**Tuning the mean nearest-neighbour distance of Mg3CuCl8 (single layer) by biaxial strain in its plane**

I searched for the biaxial strain in its plane that gave Mg3CuCl8 (single layer) a mean nearest-neighbour distance of 2.455 Å within 0.001 Å, calculating each setting with PBE in VASP. Only the settings -0.8, 0, +0.8 and +1.6 % were available for runs, so I could not check anything in between.

I started at 0 %, which gave 2.462 Å.

Since stretching a crystal usually moves its atoms apart and the current value was too high, the next run went to −0.8 %. That run gave 2.456 Å.

That was within the tolerance of the target, so the search stopped there.